A search over the strain along [001] under uniaxial stress for a desired band gap in AlB2AsP2 (I-4m2)

Calculations with PBEsol in Elk are used to find the strain along [001] under uniaxial stress at which the band gap of AlB2AsP2 (I-4m2) matches 0.38 eV, with a tolerance of 0.01 eV. Runs were possible at 0, +0.5, +1 and +1.5 % only, and the discussion below is confined to these settings.

Beginning at 0 %, the first run returns 0.45 eV.
With the initial run placed at the end of the range and its result lying above the target, every remaining candidate setting lies on a single side. Of these, +0.5 % is taken next, and it gives 0.42 eV.
Linear estimation from the two latest runs suggests a setting of about +1.17 %. The nearest available choice, +1 %, is calculated next and yields 0.38 eV.
The deviation from the target is within the tolerance. The search is accordingly complete after three runs.